We want to find the biaxial strain in its plane at which ZrSe3 (single layer) has an ionisation energy of 5.67 eV, within 0.01 eV. The runs are done with r2SCAN in VASP. The crystal structures had been relaxed with PBEsol before these calculations. Keep in mind that calculations are available only at -0.8, 0, +0.8 and +1.6 %, so the answer has to be one of these settings.

At 0 %, the first calculation yields 5.50 eV. Since the result lies below the target and a single run shows no trend, we add a run at +1.6 %. It gives 5.67 eV. The target is met within the tolerance, and the search is complete.